We seek a crystal with a Fermi velocity of 3.07 ×10⁵ m/s, within 0.20 ×10⁵ m/s, among 9 crystals of space group I4/mmm. Each candidate is calculated in turn with TPSS, using VASP. The crystal structures were relaxed beforehand with PBE. The candidates and their known mean atomic masses are listed below.

```
candidate	mean atomic mass (u)
Ag2Pt	136.94
TaAl2Cu	74.61
Au2Pt	196.34
In	114.82
Ni2Pt	104.16
Al2Mo	49.97
WN	98.92
LuAg2	130.24
Cu2Pt	107.39
```

Earlier results for crystals of space group I4/mmm show that a higher mean atomic mass mostly goes with a higher Fermi velocity. This trend guides the choice of candidates.

The search starts with Au2Pt, which gives 7.83 ×10⁵ m/s. Since the result is too high, a candidate with a lower mean atomic mass is chosen. Ag2Pt has a mean atomic mass of 136.94 u and gives 8.35 ×10⁵ m/s. Contrary to the expected trend, Ag2Pt takes the value further from the target. This shows that the mean atomic mass is not the only factor. The search continues. Since the result is too high, a candidate with a lower mean atomic mass is chosen. TaAl2Cu has a mean atomic mass of 74.61 u and gives 2.78 ×10⁵ m/s. The value falls short of the target, so the search moves to a higher mean atomic mass. The next candidate, Ni2Pt, has 104.16 u. It yields 3.02 ×10⁵ m/s. With this result the sought crystal is found. The search is complete.